Our aim is an in-plane stress of 1.622 GPa for Cd2SeS (R-3m), within 0.200 GPa, by choosing the biaxial strain in the (0001) plane. We find the right setting through PBE calculations done with VASP. For this question, results are available only for -1.6, -0.8, +0.8 and +1.6 %.

We begin at -1.6 %, which gives -1.850 GPa. The result is too low. Physics helps with the next choice here: more stretching needs more tensile stress. Following this, we move to -0.8 %, which gives -0.901 GPa.

By a linear estimate through the last two runs, the target lies near +1.33 %. The run at +1.6 %, the nearest available setting, gives 1.661 GPa. So +1.6 % is the answer, with a value of 1.661 GPa. We needed three runs to reach it.